### Reaching a target mean nearest-neighbour distance in HfZnCu2S4 (I-42m) through the biaxial strain in the (001) plane

The question is at which biaxial strain in the (001) plane the mean nearest-neighbour distance of HfZnCu2S4 (I-42m) reaches 2.296 Å, within 0.001 Å. I answered it with PBEsol+U calculations in VASP 6.6.1. Runs are restricted to the following settings: -0.8, 0, +0.8 and +1.6 %.

At 0 %, the first calculation gives 2.300 Å. So far the value is too high. The next setting follows from the fact that stretching a crystal usually moves its atoms apart, which points to −0.8 %. Its result is 2.295 Å. That meets the target within the tolerance, and the search ends there. The runs, interpolated, place exactly 2.296 Å at around −0.640 %.